# Matching a set ionisation energy: survey of films with (11-20) faces

This memo sets out a search among 16 films with (11-20) faces for an ionisation energy of 4.31 eV within 0.08 eV, calculating one candidate at a time with PBE in GPAW. Before these calculations, all structures had been relaxed using PBEsol.

Values of band gap from earlier calculations are available for all candidates and are given here.

| candidate | crystal structure | film | band gap (eV) |
|---|---|---|---|
| SrAlGeH(11-20) | P3m1 | 8.5 Å | 0.547 |
| InAgTeS(11-20) | R3m | 4.0 Å | 2.562 |
| BaPbS2(11-20) | R-3m | 6.5 Å | 0.568 |
| Zn5Si5C5S3O2(11-20) | – | 8 Å, O at the surface | 0.536 |
| CaPbS2(11-20) | R-3m | 6.1 Å | 0.319 |
| GaInAsP(11-20) | – | 8 Å, As at the surface | 1.472 |
| Hg3Te2Se(11-20) | P3m1 | 9.1 Å | 0.686 |
| GaP(11-20) | wurtzite | 9.6 Å | 1.643 |
| InBP2(11-20) | P3m1 | 3.6 Å | 0.869 |
| ZnHgSeS(11-20) | P3m1 | 6.0 Å | 1.669 |
| LiAlO2(11-20) | R-3m | 5.6 Å | 3.487 |
| LiTaO3(11-20) | R3c | 7.7 Å | 3.113 |
| AlGaAsN(11-20) | P3m1 | 7.1 Å | 0.567 |
| Ga2In2AsP2N(11-20) | – | 8 Å, N at the surface | 0.998 |
| Si(11-20) | P6_3/mmc | 3.8 Å, H-capped | 3.072 |
| ScAgS2(11-20) | R3m | 3.7 Å | 1.934 |

Past results for films with (11-20) faces suggest that a larger band gap mostly means a higher ionisation energy, and this is used to guide the search.

The first calculation, for BaPbS2(11-20), yields 3.50 eV.

This is below the target, so a crystal with a larger band gap was chosen next: GaInAsP(11-20), whose band gap is 1.472 eV. It gives 5.21 eV.

The last two results, joined by a straight line, point to a band gap of about 0.996 eV. Ga2In2AsP2N(11-20), with 0.998 eV, is the closest remaining candidate and gives 5.19 eV.

Since the value is too high, the search moves to a smaller band gap and takes Hg3Te2Se(11-20) (0.686 eV), which yields 4.93 eV.

Outcome: no match found. The guiding rule, taken together with the results so far, places the band gap of the required crystal between 0.568 eV and 0.686 eV. No untried candidate lies in that interval. Closest result recorded: Hg3Te2Se(11-20), with 4.93 eV.